## A target minimum optical phonon frequency among crystals of space group Pm

Which of 11 crystals of space group Pm has a minimum optical phonon frequency of 29 cm⁻¹, within 2 cm⁻¹? Candidates are calculated one at a time with SevenNet-0 in SevenNet. Known volumes per atom of the candidates, taken from earlier calculations:

| candidate | volume per atom (Å³) |
|---|---|
| ZnBe3SeO3 | 11.53 |
| Ni3IrSi4 | 12.77 |
| CoNi7Si4Ge4 | 12.83 |
| CuAg11Sn4 | 19.11 |
| B6Sb2AsP3 | 14.27 |
| CoPtIr2Si4 | 13.85 |
| NiPtIr2Ge4 | 15.68 |
| Co2Ni3Pd3Ge8 | 14.56 |
| NiPt3Si4 | 14.60 |
| Ge3Sn2Pb3 | 34.66 |
| HfCo2PtSi4 | 13.94 |

Among crystals of space group Pm, a larger volume per atom has mostly gone with a lower minimum optical phonon frequency in earlier results, so the choice is made with that in mind.

1. First candidate: CoNi7Si4Ge4, with a minimum optical phonon frequency of 61 cm⁻¹.
2. Above target, so the next pick is CuAg11Sn4, whose volume per atom, 19.11 Å³, is larger. Result: 28 cm⁻¹.

Found it. This crystal meets the tolerance after two runs.